## Matching a desired formation energy across crystals of space group C2

Among 9 crystals of space group C2, we searched for one with a formation energy of -1.886 eV/atom, within 0.060 eV/atom, calculating one candidate at a time with the unnamed code at the r2SCAN level. The table below gives the known mean atomic mass for all candidates.

<table>
<tr><th>candidate</th><th>mean atomic mass (u)</th></tr>
<tr><td>Zn2Si2Sb3As</td><td>78.4</td></tr>
<tr><td>Ag2BiSbO4</td><td>76.3</td></tr>
<tr><td>Zn2Sn2Sb3P</td><td>95.6</td></tr>
<tr><td>K2BiSbO4</td><td>59.1</td></tr>
<tr><td>ZrTiN2</td><td>41.8</td></tr>
<tr><td>Cs2BiSbO4</td><td>82.6</td></tr>
<tr><td>Zn2Si2SbAs3</td><td>66.7</td></tr>
<tr><td>Zn2Sn2SbP3</td><td>72.9</td></tr>
<tr><td>Na2BiSbO4</td><td>55.1</td></tr>
</table>

Among crystals of space group C2, a higher mean atomic mass has mostly gone with a higher formation energy in earlier results, and the choice of candidates is guided by this. The search starts with Zn2Si2Sb3As, which yields a formation energy of -0.072 eV/atom. The value lies above the target, and the next candidate, Na2BiSbO4, has a lower mean atomic mass of 55.1 u. It yields -1.548 eV/atom. As the result is too high, ZrTiN2 was taken next because of its lower mean atomic mass, 41.8 u, and it gives -1.886 eV/atom. This matches the target of -1.886 eV/atom within the tolerance, so this crystal is the one in question.